Finding the strain along [1-100] under uniaxial stress that sets the minimum direct gap of MoTe2 (P6_3/mmc)

The target is a minimum direct gap of 1.012 eV for MoTe2 (P6_3/mmc), with a tolerance of 0.005 eV. The strain along [1-100] under uniaxial stress is varied, and each setting is calculated with r2SCAN+rVV10 in the unnamed plane-wave code. Only the values 0, +1.2, +2.4 and +3.6 % can be sampled in the calculations.

At 0 %, the first run gives 1.085 eV. Run one used the outermost setting, and the value came out too high. The remaining settings are all on one side. The search moved to +2.4 %. This run gave 1.015 eV. The result is within the tolerance, so the search stops. In total we made two runs.